We want to find the biaxial strain in the (111) plane at which the strain normal to the plane of GaAs (Pa-3) reaches -1.7 %, within 0.2 %. To answer this, we run LDA calculations in GPAW 26.7.0. Keep in mind that runs are possible at -3, -1.5, +1.5 and +3 % and at no other settings.

Our starting point is +1.5 %. There the result is -0.9 %. The result is too high. Physics helps with the next choice here: a crystal that is stretched in a plane usually gets thinner across it. Following this, we move to +3 %, which gives -1.8 %. The value at +3 %, -1.8 %, lies within the tolerance, and we stop here after two runs.